Among 10 crystals that contain iodine, the aim is to find one whose effective electron mass is 0.437 mₑ, within 0.020 mₑ. Each candidate is calculated in turn with PBEsol using GPAW.

The candidates and their band gap, as found in earlier calculations, are as follows.

| candidate | band gap (eV) |
|---|---|
| Tl2SnPbI6 (P4/mmm) | 0.40 |
| Ba2IBrF2 (P2_1/m) | 4.02 |
| Li2SnPbI6 (P4/mmm) | 0.45 |
| Li2IBr (R3m) | 3.93 |
| Rb2TeI3Cl3 (R3m) | 1.81 |
| Sn2IF3 (Cmcm) | 2.15 |
| NaCuI2 (R-3m) | 1.41 |
| CsSnI2Cl (Pmmm) | 1.50 |
| Ba2PI (R-3m) | 1.12 |
| Cs2SnPbIBr5 (Pmmm) | 0.61 |

Among crystals that contain iodine, a larger band gap has mostly gone with a larger effective electron mass in earlier results, and the search uses this as a guide.

For the first candidate, NaCuI2, the result is 0.387 mₑ.

To bring the value up, a crystal with a larger band gap is chosen: Rb2TeI3Cl3, at 1.81 eV. It gives 0.438 mₑ.

With this result the target is met, and the search among the crystals is complete.